Determination of the thickness of a hydrogen-capped film with (001) faces at which Si (diamond) attains a specified minimum direct gap

Calculations with PBE in GPAW 26.7.0 are carried out at several values of the thickness of a hydrogen-capped film with (001) faces until the minimum direct gap of Si (diamond) lies within 0.1 eV of 2.6 eV. The available runs are limited to the settings 4.1, 9.6, 15 and 20.5 Å.

The first calculation, at 20.5 Å, yields 0.9 eV. The search began at the end of the range. That first value was too low. So the remaining settings all lie on one side. Next comes 15 Å, which gives 1.0 eV. The change was in the right direction but too small, and 9.6 Å, further along, is tried next, giving 1.3 eV. Since the last step helped but fell short, the setting is taken further, to 4.1 Å, where the result is 2.5 eV. This falls within the tolerance of the target, so the search ends.